AlN (wurtzite): choice of biaxial strain in the (0001) plane for a target volume per atom

The target is a volume per atom of 10.532 Å³ for AlN (wurtzite), with a tolerance of 0.020 Å³. The setting varied is biaxial strain in the (0001) plane. Each run is an r2SCAN calculation in VASP 6.6.1. The settings that can be computed are -1, 0, +1 and +2 %.

Starting at -1 % gives a value of 10.232 Å³. So far the result is too low. Since stretching a crystal usually gives it more volume, the search moves to 0 %. The value there is 10.384 Å³.

A linear estimate from the last two runs puts the target near +1.0 %. The run is made at +1 %, the closest available setting. The result is 10.534 Å³. The search ends here, after three runs. The result is within the tolerance.